### Adjusting the share of N replaced by As until BN (zinc blende) has the required density

The question is which share of N replaced by As gives BN (zinc blende) a density of 4.02 g/cm³, to within 0.20 g/cm³. I answered it with HSE06 calculations in VASP. Runs are only available at 0, 25, 50, 75 and 100 %.

Starting at 25 %: 4.35 g/cm³. Too high, but one run can't show which way to move. A second run at 75 %: 5.15 g/cm³.

The last two runs, joined by a straight line, put the target near 4 %. The closest available, 0 %, gives 3.54 g/cm³. No setting reaches 4.02 g/cm³ within the tolerance. 0 % and 25 % are neighbours and bracket it, but both miss. The closest is 25 % with 4.35 g/cm³, and a straight line between the two results crosses 4.02 g/cm³ at about 15 %.